# Tuning the pressure of Hf (hcp) by uniaxial strain along z

For Hf (hcp) we search for the uniaxial strain along z that gives a pressure of 2.0 GPa within 0.3 GPa. Each run is an LDA calculation in the unnamed code. Runs are possible only at -3, -2.5, -2, -1.5, -1, -0.5, +0.5, +1, +1.5, +2, +2.5 and +3 %.

We start at -0.5 % and get 0.6 GPa.
The current result is too low. It helps to recall that stretching a crystal lowers the pressure in it. Following that, we moved to -2.5 %, with a result of 3.4 GPa.
Drawing a straight line through the last two points puts the target near -1.50 %. So we go to -1.5 %, which gives 2.0 GPa.
That meets the target of 2.0 GPa within the tolerance, so no further runs are needed.

For reference, here are all the runs from this entry, in the order they were done.

\begin{tabular}{lr}
\hline
strain (\%) & pressure (GPa) \\
\hline
-0.5 & 0.6 \\
-2.5 & 3.4 \\
-1.5 & 2.0 \\
\hline
\end{tabular}